Which of 13 crystals that contain oxygen reaches an elastic constant C44 of 70 GPa, within 4 GPa? To answer this, the elastic constant C44 is calculated with SevenNet-0 in SevenNet, one candidate after another.

Earlier calculations have already provided the formation energy for every candidate, and these values are collected below.

| candidate | structure | formation energy (eV/atom) |
|---|---|---|
| Zr2CO | P6_3/mmc | -1.708 |
| Ca6SnPbO2 | Fm-3m | -1.618 |
| Lu2YAlO6 | R-3 | -3.380 |
| HfSi2SnO8 | I-4m2 | -2.665 |
| La2YScO6 | P-3m1 | -3.192 |
| ScAl2InO6 | R3 | -2.759 |
| BaNb2PbO6 | P4/mmm | -2.385 |
| K2NbBiO6 | P4/mmm | -1.780 |
| TiO2 | P4_2/mnm | -3.059 |
| LaYAl2O6 | P4/mmm | -3.283 |
| KAuSeO6 | P312 | -0.559 |
| Zr3HfO8 | R-3m | -3.359 |
| ZnCuO2 | P-4m2 | -0.921 |

Among crystals that contain oxygen, a higher formation energy has mostly gone together with a lower elastic constant C44 in earlier results, which provides a guide for the search. The search begins with LaYAl2O6, whose elastic constant C44 comes out as 113 GPa. Since this is too high, a crystal with a higher formation energy is taken next: BaNb2PbO6, with a formation energy of -2.385 eV/atom, which gives 50 GPa. A straight line through the last two results puts the target at a formation energy of about -2.670 eV/atom. Among the remaining candidates, HfSi2SnO8 comes nearest, with -2.665 eV/atom, and it gives 84 GPa. Across the three runs carried out, no crystal met the requirement. The guiding rule and the values already obtained indicate that the desired formation energy should lie between -2.665 eV/atom and -2.385 eV/atom, and because none of the untried candidates falls inside these bounds, the search was brought to an end. The nearest value was found for HfSi2SnO8, namely 84 GPa.